# Finding a crystal with a given minimum optical phonon frequency among crystals of three elements

Among 9 crystals of three elements, we look for a minimum optical phonon frequency of 139.1 cm⁻¹ within 8.0 cm⁻¹. Candidates are run one after another with PBEsol in VASP. Known values of the bulk modulus, taken from earlier calculations, are given for all candidates in the table.

```json
[
  {"candidate": "ZrVC2 (P-6m2)", "bulk modulus (GPa)": 204.57},
  {"candidate": "TiMoC2 (P4/mmm)", "bulk modulus (GPa)": 318.95},
  {"candidate": "In4N3Cl3 (Cm)", "bulk modulus (GPa)": 39.61},
  {"candidate": "GaAuS2 (R-3m)", "bulk modulus (GPa)": 80.40},
  {"candidate": "SrSn2As2 (R-3m)", "bulk modulus (GPa)": 47.50},
  {"candidate": "Ti2Al5Co (P4/mmm)", "bulk modulus (GPa)": 125.09},
  {"candidate": "Zn4Se3S (P-4m2)", "bulk modulus (GPa)": 68.64},
  {"candidate": "Ca4As2O (I4/mmm)", "bulk modulus (GPa)": 61.64},
  {"candidate": "TlNi2S2 (I4/mmm)", "bulk modulus (GPa)": 57.32}
]
```

Guiding the search is a trend seen earlier in crystals of three elements, whose members with a higher bulk modulus mostly show a higher minimum optical phonon frequency.

First up is In4N3Cl3: 39.7 cm⁻¹. The value lies below the target. Next is Ti2Al5Co, whose bulk modulus of 125.09 GPa is higher, and it gives 143.0 cm⁻¹. With this result, the crystal that was looked for is found after two runs.